Which of the antimony-doped crystals that contain selenium has the substitution energy we are after?

Here we search for a substitution energy of 1.5 eV, within 0.1 eV, among 9 antimony-doped crystals that contain selenium. Candidates are calculated one at a time with rVV10 in the unnamed code.

We start from the change in volume per atom of each candidate, which earlier calculations provide. The values are collected below.

| candidate | crystal structure | defect | change in volume (%) |
|---|---|---|---|
| NbWSe3S | Pmm2 | Sb-doped, cell of 24 atoms | 3.41 |
| CrMo3Se4S4 | P3m1 | Sb-doped, cell of 36 atoms | 2.76 |
| Al3Ga5Se4S4 | P3m1 | Sb-doped, cell of 48 atoms | 1.68 |
| Ta2MoTe2Se4 | P3m1 | Sb-doped, cell of 36 atoms | -0.39 |
| Mo2Te3Se | P3m1 | Sb-doped, cell of 36 atoms | -0.61 |
| TaNbPdSe6 | Cm | Sb-doped, cell of 45 atoms | 0.39 |
| HfPtTe2Se2 | P3m1 | Sb-doped, cell of 24 atoms | -0.97 |
| WMo3Te6Se2 | Imm2 | Sb-doped, cell of 24 atoms | -0.01 |
| W3MoTe4Se4 | Pm | Sb-doped, cell of 24 atoms | 2.64 |

For antimony-doped crystals that contain selenium, a larger change in volume per atom mostly goes with a higher substitution energy, according to earlier results. This helps us decide which candidate to try.

1. For Sb-doped NbWSe3S, our first candidate, the calculation gives 4.4 eV.
2. Too high. Next is Sb-doped TaNbPdSe6, whose change in volume per atom is smaller, at 0.39 %. Its result is 1.4 eV.

That is close enough to the target of 1.5 eV, so the search ends with this crystal after two runs.